Screening crystals of space group R-3m for a target maximum zone-centre phonon frequency without LO shift

Problem: which of 12 crystals of space group R-3m has a maximum zone-centre phonon frequency without LO shift of 1426 cm⁻¹, to within 20 cm⁻¹? We calculate the maximum zone-centre phonon frequency without LO shift with PBEsol in Quantum ESPRESSO, one candidate at a time.

From earlier calculations we have the following values of mean nearest-neighbour distance for the candidates.

\begin{tabular}{lr}
\hline
candidate & mean nearest-neighbour distance (Å) \\
\hline
Pb2SeS & 2.9793 \\
Zr2PC & 2.4218 \\
TiTaC2 & 2.1792 \\
ZrTaC2 & 2.2524 \\
Ba2SO & 2.8967 \\
NiRu & 2.5144 \\
Tl2BrCl & 3.1945 \\
MgZnS2 & 2.2322 \\
SnPbTe2 & 3.1617 \\
K2CaC2O6 & 1.6608 \\
AlAuO2 & 1.9678 \\
Ba2TeS & 3.2709 \\
\hline
\end{tabular}

Earlier results for crystals of space group R-3m show that those with a larger mean nearest-neighbour distance mostly have a lower maximum zone-centre phonon frequency without LO shift. We use this to decide which candidate to try next.

We start with NiRu and obtain 249 cm⁻¹. As the value falls short of the target, the next candidate is chosen with a smaller mean nearest-neighbour distance. This is K2CaC2O6 (1.6608 Å), which yields 1421 cm⁻¹. The calculation for K2CaC2O6 gives 1421 cm⁻¹, which meets the target of 1426 cm⁻¹, after two runs.